**Crystals of space group Cm: screening by band gap**

Which of 16 crystals of space group Cm has a band gap of 0.62 eV, within 0.04 eV? Candidates are calculated one at a time with LDA in CP2K. From earlier runs, the formation energy of each candidate is as follows.

```
candidate     formation energy (eV/atom)
Bi2Sb2Te3Se3                       -0.15
Zn4Te3S                            -0.50
YSc4AlN6                           -2.15
SiGe2C                              0.50
Ga3BAs3N                           -0.13
Ga3AlAs4                           -0.36
In2SiGeO7                          -2.20
Ti2SeS3                            -1.31
AlGa2InSe6                         -0.58
Si7Ge4Pb                            0.10
Zn5HgTe6                           -0.37
Al2GaSb2P                          -0.28
Al2In2BAs5                         -0.17
Ga3BiTe2Se4                        -0.33
Sc2AlGaN4                          -1.62
Al5Sb2As2P                         -0.37
```

Among crystals of space group Cm, a higher formation energy has mostly gone with a smaller band gap in earlier results, so the choice is made with that in mind.

The search starts with In2SiGeO7, whose band gap comes out at 2.54 eV. Above target, so the next pick is Si7Ge4Pb, whose formation energy, 0.10 eV/atom, is higher. Result: 0.00 eV. The two most recent results, joined by a straight line, point to a formation energy of roughly -0.46 eV/atom. Zn4Te3S, with -0.50 eV/atom, is the nearest remaining candidate, and its calculation gave 0.60 eV. This is the crystal we were looking for, so the search stops here.